The aim was to find which of 11 crystals that contain lithium had a band gap of 6.280 eV, within 0.200 eV. The band gap was calculated for one candidate at a time with PBE in CP2K. The structures used here came from an earlier relaxation with PBEsol.

The table below lists the known mean atomic mass of each candidate.

```
candidate,structure,mean atomic mass (u)
LiZnPO4,I-4,23.9
Li2PbO3,Cmc2_1,44.8
LiAl2Ag2,P4/nmm,55.3
Li6NiPb2,P-62m,57.2
SrLi2Ta2O7,I4/mmm,47.9
Li2NbVO6,P4/m,25.4
Li4Cu4As3P,Amm2,44.8
LiAlO2,R-3m,16.5
LiNiO2,R-3m,24.4
Li2SnO2,P-3m1,32.9
Li4Ti2SiGeO10,P-4m2,21.3
```

For crystals that contain lithium, a higher mean atomic mass had mostly gone with a smaller band gap in earlier results, and this was used to decide which candidate to try.

The calculation for LiAl2Ag2, taken first, gave 0.000 eV. This was too low, so a crystal with a lower mean atomic mass came next: LiAlO2, whose mean atomic mass was 16.5 u. It gave 6.407 eV. This crystal met the target within the tolerance, so the search ended here.